Among 12 films with (0001) faces, which one has a work function of 3.6 eV, within 0.1 eV? I find out with r2SCAN calculations in the unnamed plane-wave code, one crystal at a time.

From earlier calculations I already know the mean nearest-neighbour distance of every candidate:

```
candidate        crystal structure                     film  mean nearest-neighbour distance (Å)
Ag(0001)                  P6_3/mmc                   11.8 Å                               2.8891
Os(0001)                       hcp                   13.0 Å                               2.6252
MoPb2(0001)                 P6_222                   12.6 Å                               2.8607
Mg2PtSn(0001)             P6_3/mmc                    8.4 Å                               2.7172
Cu(0001)                       hcp                    4.1 Å                               2.5086
Ba2Sr7(0001)                 P-3m1                   12.3 Å                               4.0730
BaMo3Se3(0001)              P6_3/m                   11.2 Å                               2.6968
ThCd3(0001)               P6_3/mmc                    7.3 Å                               3.1254
Mn3Al3Ir2(0001)                  –   8 Å, Al at the surface                               2.4467
Ag3Au2(0001)                  R-3m                   11.8 Å                               2.8964
BaMo3Te3(0001)              P6_3/m                    6.8 Å                               2.7876
Hf5Sn6Pb4(0001)                  –  13 Å, Pb at the surface                               2.9453
```

I choose the candidates using a trend from earlier results: among films with (0001) faces, the work function is mostly smaller where the mean nearest-neighbour distance is larger.

1. For MoPb2(0001), the first candidate, I get a work function of 4.1 eV.
2. Too high. The next candidate should have a larger mean nearest-neighbour distance, so I pick ThCd3(0001) (3.1254 Å), which gives 3.6 eV.

With this result I have found the crystal I was looking for.